Our question is which of 13 films that contain germanium has a work function equal to 4.7 eV, within a tolerance of 0.1 eV. We answer it by calculating one candidate at a time, with PBEsol in GPAW.

We start from earlier calculations, which provide the mean nearest-neighbour distance of each candidate. The following table summarizes them.

```
candidate         crystal structure                    film  mean nearest-neighbour distance (Å)
Ti2SiGe(100)                   C2/m                   4.3 Å                                2.612
NiPdGe2(010)                 Pmc2_1                  12.0 Å                                2.397
BaPtGe(001)                   P2_13                  10.1 Å                                2.641
CoRuSiGe(110)                  P4mm                   6.6 Å                                2.345
Ba3Ge8Sn7(11-20)                  –  8 Å, Ge at the surface                                2.903
MgGeSb2(11-20)                 P3m1                   6.6 Å                                2.646
LiTlGe(10-10)                P6_3mc                  15.6 Å                                2.742
TaWGe4(100)                    Cmmm                   4.7 Å                                2.634
W3Si4Ge2(001)                  C2/m                  18.0 Å                                2.570
SiGeP2(010)                      Cm                   5.2 Å                                2.315
SnGeSiC(11-20)                 P3m1                   5.6 Å                                2.049
Ge3C(11-20)                     R3m                   5.4 Å                                2.093
Ta2NbGe6(001)                  C222                  20.3 Å                                2.624
```

To choose among the candidates, we can draw on earlier results for films that contain germanium. In these, crystals with a larger mean nearest-neighbour distance mostly have a smaller work function.

1. A first calculation is made for NiPdGe2(010). The result is 4.4 eV.
2. This is too low, so we next choose a crystal with a smaller mean nearest-neighbour distance: SiGeP2(010), whose mean nearest-neighbour distance is 2.315 Å. It gives 5.1 eV.
3. The last two results define a straight line, which reaches the target at a mean nearest-neighbour distance of approximately 2.362 Å. The remaining candidate nearest to this is CoRuSiGe(110), with 2.345 Å, and it gives 4.8 eV.

Its value matches the target of 4.7 eV within the tolerance, so this crystal is the one we sought.